Aim: find the pressure at which In (I4/mmm) has a c-axis product of resistivity and mean free path of 7.506 ×10⁻¹⁶ Ω m², within 0.010 ×10⁻¹⁶ Ω m², using WC in SIESTA. Settings are limited to 0, 0.5, 1 and 2 GPa.

First run at 0 GPa: 7.654 ×10⁻¹⁶ Ω m². Because the first run already sits at the end of the available range and its result is too high, the search continues on the one remaining side with 1 GPa, which yields 7.499 ×10⁻¹⁶ Ω m². The result is within tolerance, which ends the search after two runs.